Finding the strain along [11-20] under uniaxial stress that gives BN (R3m) a chosen minimum direct gap

At which strain along [11-20] under uniaxial stress does the minimum direct gap of BN (R3m) reach 4.575 eV, within 0.005 eV? Calculations with LDA (VWN) in FLEUR MaX-R8.1 answer this. Before these calculations, the structures were relaxed with r2SCAN+rVV10. Calculations can be run only at the settings -2, -1, 0, +1 and +2 %, so the answer has to be taken from among these values.

A first run is made at +2 %. It gives 4.483 eV. A result below the target from the first run, made at an extreme setting, leaves only one side of the range to explore. The search therefore moves to +1 %, where the value is 4.522 eV. Following a straight line through the last two runs, the target lies near −0.4 %. The next run uses 0 %, the nearest setting, and gives 4.556 eV. Drawing a straight line through the two latest points puts the target at roughly −0.6 %. At −1 %, the nearest available setting, the result is 4.572 eV. This is within the tolerance of the target, so the search ends after four runs.